The goal is to find the biaxial strain in the (001) plane at which the volume per atom of AgSbBr2F2 (P4mm) comes to 21.174 Å³, give or take 0.006 Å³. The tool for this is PBE+D3(BJ), run in GPAW. Runs were possible at a fixed set of values, namely -1, -0.5, 0, +0.5 and +1 %.

A first run at +0.5 % returns 21.264 Å³. A known effect guides the next step: stretching a crystal usually gives it more volume. The value so far is too high. So the search moves to -0.5 %. That run gives 21.213 Å³. Drawing a straight line through the last two results points to about -1.26 %. The closest setting we can use is -1 %. It gives 21.176 Å³. This result is close enough to the target of 21.174 Å³. The search is over after three runs.